Calculations with PBEsol in VASP, done one candidate at a time, are used to find which of 10 crystals of space group Pm has an effective hole mass of 0.55 mₑ within 0.04 mₑ.

Earlier calculations give the band gap of each candidate, as listed below.

```
candidate       band gap (eV)
Zn2Cd2TeSe3             0.683
ZrSi2GeO8               1.528
Y2ScAl2In3N8            1.405
Si7PbC8                 0.846
Mg3Zn3W2N8              2.962
Al2B2PN3                1.127
Mg3ZnCd4Te5Se3          0.883
ZrHfTiPb3O9             2.553
Al2In2SeS3              1.336
La2Lu2N3F3              1.162
```

In earlier results for crystals of space group Pm, crystals whose band gap is larger mostly had a larger effective hole mass. The search follows this rule within the family. A first calculation, for Mg3Zn3W2N8, yields 1.36 mₑ. Since the result exceeds the target, Y2ScAl2In3N8 follows, its band gap being smaller at 1.405 eV. The result is 0.67 mₑ. Linear estimate: a band gap near 1.134 eV. The closest remaining candidate is Al2B2PN3, at 1.127 eV, with a result of 0.39 mₑ. The last two points, taken on a straight line, suggest a band gap of about 1.286 eV. The best remaining match is Al2In2SeS3, with 1.336 eV, and its result is 0.51 mₑ. This is the crystal the search was looking for, found after four runs.